This record addresses the following question: at which pressure does the lattice parameter a of MgCu2SiO4 (P-3m1) reach 2.927 Å, within 0.004 Å? The answer is determined by calculations with SevenNet-0 in SevenNet. Results exist for the settings 0, 3, 6 and 9 GPa only. Intermediate settings were not computed.

A first calculation at 0 GPa gives 2.957 Å. As pressure usually shortens the lattice parameters, and the value obtained so far was too high, the search continued with 6 GPa. The result was 2.894 Å. A straight line through the last two runs reaches the target at about 2.9 GPa. The nearest available setting is 3 GPa, which gives 2.924 Å. With this result the target of 2.927 Å is met within the tolerance, and the search ends.

A complete list of the runs described above follows, arranged in the order of execution.

```
pressure (GPa)  a (Å)
0               2.957
6               2.894
3               2.924
```